## Biaxial strain in the (0001) plane and the mean nearest-neighbour distance of TaMo3S8 (P-6m2): locating a target value

The task is to find the biaxial strain in the (0001) plane at which TaMo3S8 (P-6m2) has a mean nearest-neighbour distance of 2.453 Å. A deviation of 0.002 Å is allowed. Each run is a calculation with PBE+D3(BJ), done in GPAW. Only the following settings can be computed: 0, +1.5, +3 and +4.5 %.

First, a run at 0 %. This gives 2.417 Å. The value so far is too low. We know that stretching a crystal usually moves its atoms apart. So the next setting is +3 %, on the side this points to. It gives 2.440 Å. By a linear estimate, the target is reached at about +4.7 %. We take +4.5 %, the nearest setting. The run gives 2.452 Å. This value is close enough to the target of 2.453 Å. The search stops here.

For reference, the runs are listed below in the order in which they were made.

```
strain (%),mean nearest-neighbour distance (Å)
0,2.417
3,2.440
4.5,2.452
```